**Fe4Co3Ni (Cmmm): volume per atom against biaxial strain in the (001) plane**

Aim: find the biaxial strain in the (001) plane at which Fe4Co3Ni (Cmmm) has a volume per atom of 11.012 Å³, within 0.010 Å³, using PBEsol in GPAW 26.7.0. Runs are possible only at -1.5, -1, -0.5 and 0 %.

The search starts at 0 %, which gives 11.078 Å³.
The current result is too high. This points to -1 %, because stretching a crystal usually gives it more volume, and the run at -1 % gives 10.947 Å³.
Drawing a straight line through the last two results puts the target near -0.50 %. The closest available setting is -0.5 %, which gives 11.011 Å³.
The result is within tolerance, which ends the search after three runs.